## Shear strain between [11-20] and [0001] as a control on the minimum direct gap of HfSe2 (CdI2 type)

This search targets a minimum direct gap of 1.271 eV, within 0.004 eV, for HfSe2 (CdI2 type). The variable is the shear strain between [11-20] and [0001], and PBE+D3(BJ) calculations in GPAW supply each value. Runs are available at 0, +1.5, +3 and +4.5 % and at no other settings.

We begin at 0 % and obtain 1.360 eV. With the first run at the edge of the range and its value too high, every remaining candidate lies on one side. The search turns to +1.5 % and obtains 1.343 eV. The last step goes the right way but not far enough, so the next run moves further, to +3 %, and gives 1.306 eV. A linear estimate places the target at about +4.4 %. Taking the nearest available setting, +4.5 %, we obtain 1.271 eV. The value now falls within the tolerance, which ends the search after four runs.